Target change in volume per atom in point defects in crystals that contain gallium

The question is which of 11 point defects in crystals that contain gallium has a change in volume per atom of 1.47 %, within 0.09 %. The change in volume per atom is calculated with PBE+D3(BJ) in GPAW 26.7.0, one candidate after the other. The following table gives the known distance to the site's neighbours of the candidates. All values are from earlier calculations.

| candidate | crystal structure | defect | mean distance to neighbours (Å) |
|---|---|---|---|
| Ga2TeSe | P3m1 | 3.12% Zn | 2.5614 |
| Ga3InTe2Se2 | P3m1 | 16.7% Si | 2.6098 |
| AlGa3P4 | P-4m2 | As-doped, cell of 32 atoms | 2.4382 |
| Ga4Te2SeS | P3m1 | 6.25% Hg | 2.6163 |
| Ga3InSe3S | P3m1 | Zn-doped, cell of 32 atoms | 2.4832 |
| GaSBr | Pmmn | I-doped, cell of 24 atoms | 2.7263 |
| Ga8Se5S3 | Cm | Cl-doped, cell of 32 atoms | 2.5961 |
| Ga2TeS | P-6m2 | 6.25% Zn, +1.5% biaxial strain in the (0001) plane | 2.5587 |
| GaIn3Se4 | Pm | 16.7% Sn | 2.7307 |
| GaInSe2 | P-6m2 | Mg-doped, cell of 32 atoms | 2.5656 |
| GaInSeS | R3m | Sb-doped, cell of 28 atoms | 2.6172 |

Earlier results for point defects in crystals that contain gallium show that those with a larger distance to the site's neighbours mostly have a larger change in volume per atom. This guides the choice.

First we calculate Zn-doped Ga3InSe3S. The change in volume per atom is −1.40 %. Too low. We pick a candidate with a larger distance to the site's neighbours, I-doped GaSBr (2.7263 Å). The result is 2.45 %. The result is above the target. Next is Ga4Te2SeS with 6.25% Hg, whose distance to the site's neighbours is smaller, at 2.6163 Å. It gives 0.45 %. This is too low. So a crystal with a larger distance to the site's neighbours is next: Sb-doped GaInSeS, with 2.6172 Å. It gives 0.71 %. The search ends without a match. Based on the results so far and the search rule, the wanted crystal should have a distance to the site's neighbours between 2.6172 Å and 2.7263 Å. No untried candidate has a distance to the site's neighbours in that range. The closest result was for Sb-doped GaInSeS, with 0.71 %.